Finding a crystal with a chosen formation energy among crystals that contain titanium

Among 12 crystals that contain titanium, one with a formation energy of -2.743 eV/atom, within 0.100 eV/atom, is to be found. Candidates are calculated one by one with SevenNet-0 in SevenNet. To guide the search, we use the mean atomic mass of each candidate, which is already available:

| candidate | structure | mean atomic mass (u) |
|---|---|---|
| ZrHf2TiO8 | P1 | 52.0 |
| Ti2INF2 | Pmmm | 45.8 |
| BaTi2PbO6 | Pmm2 | 53.6 |
| Cs4TiGeCl12 | R-3m | 59.9 |
| Ti3Nb3Bi2 | R32 | 105.0 |
| TiNi2Sb | Heusler | 71.8 |
| TiCo3Rh3W | P-4m2 | 89.7 |
| TiTaSi4 | Amm2 | 56.9 |
| TiH2 | fluorite | 16.6 |
| TiGeSb | P4/nmm | 80.8 |
| Sr2TiSnO6 | I4/m | 43.8 |
| Ba2NaLaTi4O12 | P4/mmm | 41.0 |

For crystals that contain titanium, earlier results suggest that the formation energy tends to be higher when the mean atomic mass is higher. We let this guide the search.

1. Starting with Ba2NaLaTi4O12, we find a formation energy of -3.087 eV/atom.
2. Since the value is too low, we look for a higher mean atomic mass. Ti2INF2, at 45.8 u, gives -2.037 eV/atom.
3. The result is above the target. The next candidate should have a lower mean atomic mass, so we take Sr2TiSnO6 (43.8 u) and obtain -2.716 eV/atom.

We have found the crystal we were looking for, which ends the search.